Question: which of 14 crystals of space group P3m1 has a minimum direct gap of 0.915 eV, within 0.200 eV? The minimum direct gap is calculated one candidate at a time with SCAN in VASP. Structures were relaxed beforehand with r2SCAN. The table lists the mean atomic mass, known beforehand, for each candidate.

| candidate | mean atomic mass (u) |
|---|---|
| MgSn2Pb3Se6 | 113.1 |
| TiSi2GeO8 | 25.4 |
| B3AsP2 | 28.2 |
| Ga3AlAs4 | 67.0 |
| MgZn2O3 | 33.8 |
| Si2GeSnO8 | 31.3 |
| LaScO3 | 46.4 |
| Al2InBN4 | 29.5 |
| Cd3Te2Se | 111.9 |
| Zn2HgS3 | 71.3 |
| HfSi2GeO8 | 36.3 |
| ZrSi2GeO8 | 29.0 |
| SrAlSnH | 58.6 |
| Al8Sb3As3P2 | 54.2 |

For crystals of space group P3m1, earlier results link mean atomic mass and minimum direct gap: where the mean atomic mass is higher, the minimum direct gap is mostly smaller. This sets the order of the search.

The search starts at B3AsP2, which gives a minimum direct gap of 2.996 eV. Too high. SrAlSnH, whose mean atomic mass is 58.6 u, is higher in mean atomic mass and gives 1.377 eV. Linear estimate: target near mean atomic mass 67.3 u. Ga3AlAs4, at 67.0 u, is closest among those left and gives 0.858 eV. This crystal is the one that was looked for, and the search ends.